The aim is to find which of 11 crystals that contain aluminium has a minimum direct gap of 1.0 eV, within 0.1 eV, calculating one candidate at a time with WC in FLEUR. These results rest on structures relaxed earlier with PBEsol.

The table gives the known mean atomic mass of every candidate.

```
candidate,mean atomic mass (u)
Cs2AlInCl6 (Fm-3m),62.03
AlGaIn2N4 (I-4),47.80
GaAlSb2 (P3m1),85.06
AlGa2Sb2P (I-4m2),73.49
LaScAl2O6 (Fm-3m),33.38
YScAlN3 (Imm2),33.81
YScAlN3 (P3m1),33.81
Al5InN6 (P3m1),27.81
AlGa2Sb3 (I-4m2),88.62
YScAl2N4 (R-3m),30.48
SrZrAl2O6 (P4/mmm),32.88
```

Guiding the choice is a rule from earlier results for crystals that contain aluminium: as mean atomic mass rises, minimum direct gap mostly falls. For the first candidate, LaScAl2O6, the minimum direct gap comes out at 1.8 eV. Since the result is above the target, AlGaIn2N4 is chosen next for its higher mean atomic mass of 47.80 u. Its result is 0.9 eV. The search is complete after two runs, since this crystal meets the target.